Target: an energy above the undeformed crystal of 6.9 meV/atom for ZrC (rock salt), within 0.5 meV/atom. Setting varied: shear strain ε_xy. Method: PBEsol in the unnamed code. Values are available at +0.29, +0.57, +0.86, +1.14, +1.43, +1.71 and +2 %. Other settings have no entries.

The first run, at +0.29 %, gives 0.2 meV/atom.

Because the energy rises as the crystal is deformed further, a value that is too low calls for a move to +0.57 %. The run with +0.57 % gives 0.8 meV/atom.

The last step went the right way but not far enough. The next run is at +0.86 %, further on. It gives 1.8 meV/atom.

This is closer, but not close enough. We go further, to +1.14 %. The result is 3.2 meV/atom.

The direction is right, but the step was too small. A run at +1.43 % gives 5.1 meV/atom.

The last step helped, but not enough. Next is +1.71 %. It gives 7.2 meV/atom.

This is within the tolerance. The search ends here.

The table below lists all runs described above, in the order they were made.

| strain (%) | energy above the undeformed crystal (meV/atom) |
|---|---|
| 0.29 | 0.2 |
| 0.57 | 0.8 |
| 0.86 | 1.8 |
| 1.14 | 3.2 |
| 1.43 | 5.1 |
| 1.71 | 7.2 |